# Searching crystals that contain tungsten for a wanted minimum direct gap

Here is how I searched 11 crystals that contain tungsten for a minimum direct gap of 0.5 eV, within 0.1 eV. The runs used PBE in Quantum ESPRESSO, one candidate at a time. From earlier calculations, the candidates have the following formation energies.

```
candidate,formation energy (eV/atom)
WMoO6 (P2_1/m),-2.026
Li2WGeO6 (R-3),-1.986
MgCdW2O8 (P2),-2.119
WMoO6 (Pmm2),-2.024
Cs2ZrWCl6 (P-3m1),-1.372
GaCuW2O8 (P2),-1.795
Na2WO4 (spinel),-2.150
Sr2MgWO6 (I4/m),-2.749
MgHgW2O8 (P2),-1.933
NbAgWO6 (R3),-1.967
MgZnW2O8 (P2),-2.165
```

The choice follows a trend seen for crystals that contain tungsten: where the formation energy is higher, the minimum direct gap is mostly smaller.

The first candidate was NbAgWO6. Its minimum direct gap came out at 2.1 eV.

Too high. Next was GaCuW2O8, with a higher formation energy of −1.795 eV/atom. The result was 0.5 eV.

This one fits, so I stopped here.